For ZnCdHgTe3 (P3m1), the biaxial strain in the (0001) plane was sought at which the volume per atom equalled 31.5 Å³ to within 0.1 Å³. The volume per atom was calculated with PET-MAD-S 1.6 using UPET 0.3.1. The calculations were restricted to -3.6, -2.4, -1.2 and 0 %, and no other settings were available.

A first calculation was carried out at 0 % and gave 33.0 Å³. The current value was too high, and because stretching a crystal usually gives it more volume, the search turned to the side this implied. At -2.4 % the result was 32.0 Å³. The last two results, joined by a straight line, pointed to roughly -3.6 %. Since -3.6 % was the nearest available setting, the run was made there, giving 31.5 Å³. This value satisfied the tolerance set for the target, and the search finished after three runs in total.

Every run mentioned above appears in the following table, arranged in the order of execution.

```
strain (%)  volume per atom (Å³)
0                           33.0
-2.4                        32.0
-3.6                        31.5
```